## Finding the biaxial strain in the (10-10) plane that gave AlH3 (R-3c) a set mean nearest-neighbour distance

Goal: a mean nearest-neighbour distance of 1.7180 Å (within 0.0006 Å) for AlH3 (R-3c), to be reached by adjusting the biaxial strain in the (10-10) plane. All runs used LDA in GPAW 26.7.0. Runs were possible only at -1, 0, +1 and +2 %.

Started at 0 %. Result: 1.7152 Å. Result too low. Because stretching a crystal usually moves its atoms apart, the search moved to +1 %, which returned 1.7183 Å.

The search ended here, since the result was inside the tolerance. Total: two runs. Between the runs, interpolation gave about +0.90 % as the setting for exactly 1.7180 Å.